Calculations with PBEsol in the unnamed plane-wave code, one candidate at a time, look for a mean nearest-neighbour distance of 2.2817 Å within 0.0300 Å among 11 crystals that contain calcium.

Each candidate with its mean atomic mass, known beforehand:

| candidate | structure | mean atomic mass (u) |
|---|---|---|
| SrCaSn2O6 | P4/mmm | 46.1 |
| Ca3ZrHf2N6 | C2/m | 54.4 |
| Ca2VMnO6 | P4/mmm | 28.2 |
| Ba2CaSn3O9 | P-3m1 | 54.3 |
| Ca4LiB3N6 | Im-3m | 20.3 |
| CaMgZn4As4 | P2/m | 62.6 |
| SrCaPt3O8 | R3m | 64.7 |
| CaPb3F8 | Pm-3m | 67.8 |
| Ca2LiMg2B3N6 | Fmmm | 18.0 |
| CaIr2 | cubic Laves | 141.5 |
| Ca2ZrVO6 | P4/mmm | 31.8 |

Earlier results for crystals that contain calcium show that a higher mean atomic mass mostly goes with a larger mean nearest-neighbour distance. This guides the choice of candidates.

1. Ca2LiMg2B3N6 first. Its mean nearest-neighbour distance comes out as 1.6971 Å.
2. Since the target is undershot, the next candidate is CaPb3F8, whose mean atomic mass is higher at 67.8 u, and it returns 2.4382 Å.
3. By a straight line through the last two results, the target lies near a mean atomic mass of 57.3 u. Ca3ZrHf2N6, at 54.4 u, comes nearest and gives 2.2849 Å.

Close enough to 2.2817 Å, so this is the crystal sought.